**Finding the biaxial strain in the (110) plane that gives CrAgMoBiO8 (I-4) its wanted density**

Which biaxial strain in the (110) plane gives CrAgMoBiO8 (I-4) a density of 6.06 g/cm³, within 0.01 g/cm³, is the question here, and calculations with CHGNet 0.3.0 in the chgnet package settle it. We restrict the runs to -3, -2, -1 and 0 %, and no intermediate settings are computed.

Starting at −1 %, we find 6.10 g/cm³. The search now has a value that is too high. Because stretching a crystal usually lowers its density, it turns to 0 %, and this run produces 6.06 g/cm³. This meets the target of 6.06 g/cm³ within the tolerance, so no further runs are needed.